## Search over biaxial strain in the (100) plane for a target volume per atom in ScAl3O6 (Cm)

Calculations with rigid-ion Morse in LAMMPS 22 Jul 2025 were used to determine at which biaxial strain in the (100) plane the volume per atom of ScAl3O6 (Cm) comes to 10.08 Å³, within 0.01 Å³. Runs are available at 0, +1.2, +2.4 and +3.6 % and at no other settings, which means the setting in question can only be one of these.

The initial run is made at +1.2 % and gives 10.02 Å³.

It is known that stretching a crystal usually gives it more volume. With the current value too low, this pointed the search toward +2.4 %, and the run there gave 10.08 Å³.

Since the value is within the tolerance, the search ends at this run, having used two runs in total.